Finding the biaxial strain in the (0001) plane that gives HfTi4C2N3 (R3m) its desired strain normal to the plane

The aim here is to find the biaxial strain in the (0001) plane at which HfTi4C2N3 (R3m) attains a strain normal to the plane of -0.3 %, to within 0.1 %. The answer comes from calculations with PET-OMat-S, run in UPET. Calculations are available only at the following settings: -1, -0.5, +0.5 and +1 %.

A first calculation at +1 % yields -0.6 %.
It is well established that a crystal that is stretched in a plane usually gets thinner across it. As the current result was too low, the setting +0.5 % was the sensible next choice, and it returned -0.3 %.
With this result inside the tolerance, the search is complete after two runs.